### Search over biaxial strain in the (001) plane for a target volume per atom of ZrTiSn2S8 (C2/m)

For ZrTiSn2S8 (C2/m), the biaxial strain in the (001) plane is sought at which the volume per atom equals 21.915 Å³ to within 0.060 Å³. The runs were made in SIESTA with PBEsol. For this question, results can be obtained at -3.6, -2.4, -1.2 and 0 % only.

A first run was made at 0 %, giving 22.324 Å³. Because stretching a crystal usually gives it more volume, a value that is too high indicates on which side the next setting should lie. The run is therefore made with -2.4 %. It gives 21.510 Å³. A linear estimate from the last two runs places the target near -1.2 %. The closest available setting is -1.2 %, where 21.919 Å³ was obtained. This agrees with the target of 21.915 Å³ within the tolerance. The search is therefore completed, after three runs.

All completed runs are given in the following table, listed in the order in which they were made.

```
strain (%)  volume per atom (Å³)
0                         22.324
-2.4                      21.510
-1.2                      21.919
```